For SrSnBr4 (P4/nmm), which pressure gives a minimum direct gap of 2.41 eV, to within 0.01 eV? Calculations with optB88-vdW, run in SIESTA 5.4.2, will tell us. Calculations are possible at 0, 1, 2, 3 and 4 GPa, but not at any setting in between.

The first calculation is made at 0 GPa and gives 2.56 eV.

At the extreme setting the value is too high. With no setting further out to try, the search has to continue on the opposite side, and 1 GPa is the next candidate. Its result is 2.48 eV.

A straight line through the last two runs reaches the target at about 1.9 GPa. The nearest available setting is 2 GPa, which gives 2.41 eV.

That is within the tolerance, so the search finishes after three runs.